Screening crystals that contain indium for a target bulk modulus

Target: a bulk modulus of 83.5 GPa, within 6.0 GPa, among 14 crystals that contain indium. Candidates are computed in turn with PET-OMat-S+D3(BJ) in UPET. The volume per atom of every candidate is known from earlier calculations and listed below.

```
candidate            volume per atom (Å³)
Ga4In2Sb3As3 (P3m1)                  27.7
LiMg6InO8 (P4/mmm)                    9.8
GaIn5Te3Se3 (Cm)                     31.4
In8Te2Se3S3 (P3m1)                   29.5
Al7InSb4As2P2 (Cm)                   25.7
Ga2InSb3 (P6_3mc)                    30.9
Ga4InAs4P (I-4)                      23.3
ScIn2N3 (Cmc2_1)                     15.2
Al3GaIn2N6 (Cm)                      12.2
Al2InP3 (P3m1)                       21.9
In3SbAs2 (Cm)                        30.7
SrAlInS4 (Ama2)                      24.1
AlInCu2O4 (R-3m)                     11.9
Sc5InN6 (P4/mmm)                     11.5
```

Among crystals that contain indium, those whose volume per atom is larger have mostly shown a lower bulk modulus in earlier results. The search uses this as a guide.

The first candidate, Sc5InN6, gives 197.3 GPa.

This is too high. The next candidate should have a larger volume per atom. Ga4In2Sb3As3, at 27.7 Å³, gives 53.6 GPa.

From the last two results, a straight line points to a volume per atom near 24.3 Å³. SrAlInS4 is nearest among those left, with 24.1 Å³, and gives 38.3 GPa.

Against the rule of thumb, SrAlInS4 lands further from the target. The volume per atom alone does not decide the result, and the search continues. To go up, the next choice is ScIn2N3, whose volume per atom of 15.2 Å³ is smaller. It gives 130.2 GPa.

Linear estimate: a volume per atom of about 19.7 Å³. Nearest remaining candidate Al2InP3 (21.9 Å³), result 79.6 GPa.

Al2InP3 gives 79.6 GPa and meets the target, after five runs.